We ask what strain along [001] under uniaxial stress brings the transverse strain of GaInN2 (P-4m2) to -0.5 %, allowing a deviation of 0.1 %. The answer is sought through calculations with PBEsol in Quantum ESPRESSO 7.5. It should be kept in mind that the available settings are restricted to -2.4, -1.2, +1.2 and +2.4 %, and no calculation can be performed between or beyond them.

The search opens with a run at -2.4 %, which gives 1.0 %. It is known that a crystal that is stretched in one direction usually shrinks across it. With the current value too high, this fixes the side on which the search must continue, and the run with -1.2 % returned 0.5 %. On a linear estimate based on the last two runs the target lies at roughly +1.2 %. Of the settings available, +1.2 % comes closest, and there the result is -0.5 %. This meets the target -0.5 % within the tolerance, which concludes the search after three runs.